**Adjusting the biaxial strain in the (001) plane to reach a set density in CoPt7 (Fm-3m)**

To establish the biaxial strain in the (001) plane that gives CoPt7 (Fm-3m) a density of 19.98 g/cm³ (tolerance 0.02 g/cm³), a series of MEAM calculations was performed with LAMMPS. Runs are available at -2, -1, 0, +1 and +2 % and at no other settings.

The first calculation, at 0 %, gave 20.10 g/cm³.

The next setting, +1 %, was selected on physical grounds: the value so far was too high, and stretching a crystal usually lowers its density. This run gave 19.99 g/cm³. With this value inside the tolerance, the search was concluded.